# Al3GaIn2N6 (Cm): finding the biaxial strain in the (001) plane that gives the wanted volume per atom

We want the volume per atom of Al3GaIn2N6 (Cm) to be 11.906 Å³, give or take 0.020 Å³. The setting we change is the biaxial strain in the (001) plane. Each run is a PET-MAD-S 1.6 calculation in UPET. Keep the available settings in mind. They are -1.5, -0.75, 0, +0.75 and +1.5 %, and nothing in between.

At 0 %, the first run gives 12.128 Å³. With the value too high, we look to what we know: stretching a crystal usually gives it more volume. This points to -0.75 %, which gives 12.019 Å³. The linear estimate from the last two runs is about -1.53 %. The nearest setting is -1.5 %. There we get 11.906 Å³. That falls within the tolerance. We are done after three runs.